# Solving for biaxial strain in the (001) plane at a prescribed mean nearest-neighbour distance of LaPbB12 (P4/mmm)

The biaxial strain in the (001) plane is sought at which the mean nearest-neighbour distance of LaPbB12 (P4/mmm) comes to 1.840 Å, within 0.003 Å. The mean nearest-neighbour distance is calculated with PBEsol in VASP 6.6.1. Runs can be made only at -2, -1, 0, +1 and +2 %.

At 0 %, the first run gives 1.871 Å. Result so far: too high. Known relation: stretching a crystal usually moves its atoms apart. Next setting accordingly: -2 %. Value: 1.842 Å. The target is 1.840 Å, and this result is within the tolerance. Total: two runs.